This section determines the biaxial strain in the (001) plane for which Ta3VW2N6 (Pmm2) has a density of 14.37 g/cm³, with a tolerance of 0.04 g/cm³. The calculations were done with VASP at the r2SCAN level. Settings other than -1.5, 0, +1.5 and +3 % cannot be run.

A first calculation at 0 % yields 14.06 g/cm³.

So far the value is too low. It is known that stretching a crystal usually lowers its density. The next setting is therefore -1.5 %, which gives 14.37 g/cm³. The deviation from the target is within the tolerance, which ends the search.